Calculations with PBEsol in Quantum ESPRESSO were used to establish the pressure at which AlGaO3 (R-3) attained a lattice parameter c of 13.196 Å, with a tolerance of 0.005 Å. The grid of settings comprised 0, 1.5, 3 and 4.5 GPa only.

At 0 GPa, the initial calculation yielded 13.262 Å.

The value obtained so far was too high. Since pressure usually shortens the lattice parameters, the next run used 1.5 GPa, which gave 13.230 Å.

According to a linear estimate based on the last two runs, the target lay at about 3.1 GPa. The next run was therefore made at 3 GPa, giving 13.198 Å.

This lay close enough to the target of 13.196 Å, and the search stopped after three runs.